The question for Cs2MnS2 (Ibam) is at which strain along [001] under uniaxial stress its uniaxial stress reaches 0.638 GPa, within 0.070 GPa. We are answering it with PBEsol calculations in VASP 6.6.1. For now, the set of settings we can run is limited to -1.5, -0.75, +0.75 and +1.5 %.

At +0.75 %, the starting point, the result is 0.330 GPa. So far the result is too low. Since more stretching needs more tensile stress, we moved to +1.5 % next, and that gave 0.650 GPa. With that inside the tolerance, we can stop. The search used two runs altogether.